Task: tune the biaxial strain in the (0001) plane until FeCoNi (P3m1) has a volume per atom of 11.36 Å³, within 0.01 Å³. All runs are MEAM in LAMMPS 22 Jul 2025. The available settings are limited to 0, +0.5, +1 and +1.5 %, and the answer must be sought among these.

First run at +1 %: 11.44 Å³. With the value too high and knowing that stretching a crystal usually gives it more volume, we step over to +0.5 %. That run gives 11.37 Å³. That is within the tolerance, so the search stops here after two runs.